Which of 13 crystals that contain silicon has a shear modulus of 41 GPa, to within 2 GPa? The shear modulus is calculated for one candidate after another with SevenNet-l3i5 in SevenNet. Listed here is volume per atom for the candidates, as found in earlier calculations.

```
candidate           volume per atom (Å³)
NiPt4W2Si5 (Pm)                   14.909
SiGeO4 (Cmmm)                      8.785
YCu2SiGe (I4mm)                   16.406
Ni2Pd2SiGe3 (Pm)                  14.897
Mn2Ni4HgSi (R-3m)                 12.722
Ni3RuSi4 (Pm)                     12.666
TiTaSiC (R3m)                     13.355
VCo2PdSi2 (P2_1/m)                12.417
Pt4Si5Ge3 (P-43m)                 16.785
Si5SnPbC5 (P3m1)                  13.745
MgNi2Si (P6_3/mmc)                13.352
CaCdSi2O6 (C2/c)                  12.739
Si2TeS3 (C2)                      26.338
```

For crystals that contain silicon, earlier results indicate that shear modulus mostly falls where volume per atom is larger. The search uses this to pick candidates.

A first calculation on SiGeO4 yields 155 GPa.

Since the result is above the target, Si2TeS3 is chosen next for its larger volume per atom of 26.338 Å³. Its result is 15 GPa.

Too low. Next is Pt4Si5Ge3, whose volume per atom of 16.785 Å³ is smaller, with a result of 13 GPa.

Contrary to the rule of thumb, the value for Pt4Si5Ge3 lies further off, so volume per atom does not settle everything. The search goes on from here. Since the result is too low, TiTaSiC is chosen next for its smaller volume per atom of 13.355 Å³, and it gives 69 GPa.

Joining the last two results by a straight line gives a volume per atom of about 15.070 Å³. NiPt4W2Si5, with 14.909 Å³, is nearest among those left and yields 41 GPa.

The search is complete after five runs, since this crystal meets the target.